Using AM05 in ABINIT 10.8.3, we look for the pressure that brings the lattice parameter a of Rb2S (antifluorite) to 7.515 Å, within 0.030 Å. The set of possible runs is fixed: 0, 1.5, 3 and 6 GPa.

The first run, at 0 GPa, gives 7.800 Å.

The current value is too high. It is known that pressure usually shortens the lattice parameters, so 3 GPa is the sensible next step. The run at 3 GPa gives 7.439 Å.

With the target bracketed by the runs at 0 GPa and 3 GPa, a run at 1.5 GPa in between follows. It gives 7.592 Å.

Between the neighbouring settings 1.5 GPa and 3 GPa the result crosses 7.515 Å, but neither run is within the tolerance, so no available setting will do. The closest result is 7.439 Å, from 3 GPa. A linear estimate places the target at about 2.3 GPa.